Crystals that contain gallium: looking for a chosen minimum direct gap

The aim is to find, among 12 crystals that contain gallium, one whose minimum direct gap is 1.6 eV to within 0.1 eV. Each candidate is calculated in turn with PBEsol, using GPAW. The geometries come from an earlier relaxation with r2SCAN.

Below is the mean atomic mass for all candidates, known before the search starts.

```json
[
  {"candidate": "Ga3AsP2", "structure": "P3m1", "mean atomic mass (u)": 57.67},
  {"candidate": "Ga3AlAs4", "structure": "P-43m", "mean atomic mass (u)": 66.98},
  {"candidate": "GaBAsN", "structure": "Pmn2_1", "mean atomic mass (u)": 42.37},
  {"candidate": "Ga2CdSe4", "structure": "I-4", "mean atomic mass (u)": 81.11},
  {"candidate": "AlGa4P5", "structure": "Imm2", "mean atomic mass (u)": 46.07},
  {"candidate": "Zn2Al3GaO8", "structure": "Cm", "mean atomic mass (u)": 29.24},
  {"candidate": "GaInP2", "structure": "Pmn2_1", "mean atomic mass (u)": 61.62},
  {"candidate": "GaAlN2", "structure": "Pmc2_1", "mean atomic mass (u)": 31.18},
  {"candidate": "Ga6Sb2AsP3", "structure": "C2", "mean atomic mass (u)": 69.14},
  {"candidate": "AlGa3P4", "structure": "P-43m", "mean atomic mass (u)": 45.01},
  {"candidate": "Al2GaSb3", "structure": "Imm2", "mean atomic mass (u)": 81.49},
  {"candidate": "Al2GaInN4", "structure": "P3m1", "mean atomic mass (u)": 36.82}
]
```

Among crystals that contain gallium, a higher mean atomic mass has mostly gone with a smaller minimum direct gap in earlier results. We use that to guide the choice.

We start with GaInP2, which gives a minimum direct gap of 0.9 eV. Too low a value calls for a lower mean atomic mass. The candidate AlGa4P5, with 46.07 u, is calculated next and gives 1.6 eV. This crystal meets the requirement, which finishes the search after two runs.